## Target c-axis thermal expansion coefficient at 300 K: a search through crystals that contain lutetium

Among 12 crystals that contain lutetium, one with a c-axis thermal expansion coefficient at 300 K of 11.45 ×10⁻⁶/K is sought. The tolerance is 0.80 ×10⁻⁶/K. Calculations use PBEsol in VASP and cover one candidate per run. Earlier calculations give the Debye temperature for every candidate. The table lists them.

| candidate | elastic Debye temperature (K) |
|---|---|
| LuScP2O8 (I-4m2) | 576.6 |
| LuTlSe2 (R-3m) | 201.5 |
| CsLuS2 (R-3m) | 251.1 |
| RbLuS2 (R-3m) | 271.1 |
| LuTlTe2 (R-3m) | 172.9 |
| LuTlS2 (R-3m) | 232.0 |
| LuAu2 (I4/mmm) | 217.1 |
| RbLuSe2 (R-3m) | 221.7 |
| LuYP2O8 (I-4m2) | 520.6 |
| LuPO4 (I4_1/amd) | 490.6 |
| LuB2 (P6/mmm) | 631.7 |
| LuCuS2 (P3m1) | 301.8 |

Earlier results cover crystals that contain lutetium. Within this group, the c-axis thermal expansion coefficient at 300 K is mostly smaller when the Debye temperature is higher. This trend guides the next choice.

The search starts with RbLuS2. The calculated c-axis thermal expansion coefficient at 300 K is 18.36 ×10⁻⁶/K. Since the value is too high, LuPO4 follows. Its Debye temperature of 490.6 K is higher. The calculation gives 5.26 ×10⁻⁶/K. The result falls short. The search moves to a lower Debye temperature. The candidate is LuCuS2, at 301.8 K. The result is 11.89 ×10⁻⁶/K. The condition is fulfilled by this crystal. No further candidates are examined.